The question is at which biaxial strain in the (0001) plane the density of Ti3CN2 (P-3m1) reaches 5.081 g/cm³, within 0.009 g/cm³. I answered it with PBE calculations in VASP. The set of possible settings is fixed: -0.8, 0, +0.8 and +1.6 %.

The first run, at 0 %, gives 5.192 g/cm³. So far the value is too high. The next setting follows from the fact that stretching a crystal usually lowers its density, which points to +1.6 %. Its result is 5.077 g/cm³. That result is within the tolerance of the target, which ends the search.